The biaxial strain in the (0001) plane at which the band gap of AlGaInN3 (P3m1) reaches 0.70 eV, within 0.01 eV, is sought by calculations with PBEsol in VASP. Only the settings -1.5, -0.75, 0, +0.75 and +1.5 % are available for runs.

The initial calculation is performed at 0 % and yields 0.73 eV. The value exceeds the target. Since the direction is not known from a single run, a second run is made at +1.5 %, giving 0.79 eV. By linear estimate, the target should be reached at about -0.75 %. The next run is therefore made at -0.75 %, which gives 0.70 eV. With this, 0.70 eV is reached within the tolerance, and no further setting is tried.

All runs described above are listed below in the order in which they were made.

```
strain (%),band gap (eV)
0,0.73
1.5,0.79
-0.75,0.70
```